**Screening crystals of space group R-3m by lattice parameter a**

Target: a lattice parameter a of 2.794 Å, within 0.040 Å. Candidates: 10 crystals of space group R-3m. Each is calculated with PBEsol+U in VASP, one at a time. We already have the mean atomic mass for every candidate, as follows.

| candidate | mean atomic mass (u) |
|---|---|
| MnTe | 91 |
| LiCoO2 | 24 |
| LaCuO2 | 59 |
| NiO | 37 |
| FeO | 36 |
| CoO | 37 |
| MnS | 43 |
| CuScO2 | 35 |
| MnO | 35 |
| NaCrSe2 | 58 |

Earlier results for crystals of space group R-3m show that those with a higher mean atomic mass mostly have a larger lattice parameter a. This guides the choice.

First candidate: CuScO2. Result: 3.206 Å. The result exceeds the target. We move to LiCoO2, with a lower mean atomic mass of 24 u, and get 2.791 Å. This meets the target of 2.794 Å. The search ends here.